At which thickness of a film with (11-20) faces does the density of states near the Fermi level of IrMo (WC type) reach 1.09 states/eV per atom, within 0.01 states/eV per atom? Calculations with PBEsol in Quantum ESPRESSO 7.5 answer this. Calculations are available only at the following settings: 5.5, 6.9, 8.3 and 9.6 Å.

Starting at 6.9 Å, we find 1.12 states/eV per atom. Too high, then. To learn which way the value moves, a second run is made at 9.6 Å, yielding 0.98 states/eV per atom. Since the target falls between the results at 6.9 Å and 9.6 Å, we choose 8.3 Å, which lies between them, and obtain 1.09 states/eV per atom. This lies within the tolerance of the target, so the search ends after three runs.